### Which pressure gives the volume per atom we want for LiZnAuSn (F-43m)

For LiZnAuSn (F-43m) we search for the pressure that gives a volume per atom of 17.48 Å³ within 0.06 Å³. Each run is an r2SCAN calculation in the unnamed code. Runs are possible only at 0, 1.5, 3, 4.5 and 6 GPa.

Our first setting is 6 GPa. It gives 16.34 Å³. The value so far is too low. Since pressure lowers the volume per atom, the next setting to try is 4.5 GPa, which gives 16.58 Å³. A straight line through the last two runs reaches the target at about -1.1 GPa. The nearest setting we can use is 0 GPa, and it gives 17.45 Å³. That meets the target of 17.48 Å³ within the tolerance, so no further runs are needed.